# On the thickness of a film with (11-20) faces at which MgZnCdO3 (P3m1) attains a set surface energy

The thickness of a film with (11-20) faces is to be found at which MgZnCdO3 (P3m1) has a surface energy of 0.864 J/m², within 0.004 J/m². Calculations are done with PBE in VASP. Runs can be performed at the following settings only: 5, 6.7, 8.4 and 10.1 Å.

First, 6.7 Å is tried, giving 0.804 J/m². The result falls short of the target. To learn the direction, a second run is made at 8.4 Å. It gives 0.797 J/m².

Wrong direction. The next run is made at 5 Å, on the opposite side, and gives 0.864 J/m². With this, the target of 0.864 J/m² is matched within the tolerance. The search ends here.